The task: find the biaxial strain in the (100) plane at which the maximum zone-centre phonon frequency without LO shift of BaTiO3 (Amm2) comes to 568.65 cm⁻¹, within 3.00 cm⁻¹. The runs use PBE in VASP 6.6.1. We may pick from -2.4, -1.2, 0, +1.2 and +2.4 %. No other setting can be run.

At -2.4 %, the first run gives 520.42 cm⁻¹. The first run used the setting at one end of the range. Its result was too low. Only settings on one side remain, so 0 % comes next. It gives 550.32 cm⁻¹. Draw a straight line through the last two results. It hits the target at about +1.5 %. We run the nearest setting, +1.2 %, and get 568.28 cm⁻¹. It meets the tolerance. In total the search took three runs.

The next table collects the runs described above. Their order is the order in which they were made.

| strain (%) | max. phonon at Γ, no LO shift (cm⁻¹) |
|---|---|
| -2.4 | 520.42 |
| 0 | 550.32 |
| 1.2 | 568.28 |